Using GFN1-xTB in tblite 0.8.0, we look for the biaxial strain in the (001) plane that gives Ga2O3 (C2/m) a mean nearest-neighbour distance of 1.8734 Å, within 0.0006 Å. Calculations are available only at the following settings: -2.4, -1.6, -0.8 and 0 %.

The search starts at 0 %, where the calculation gives 1.8814 Å.

It helps here to recall that stretching a crystal usually moves its atoms apart. The value obtained so far is too high, so the next run uses −1.6 %, on the side this indicates, and yields 1.8730 Å. The result meets the target of 1.8734 Å within the tolerance, which ends the search after two runs.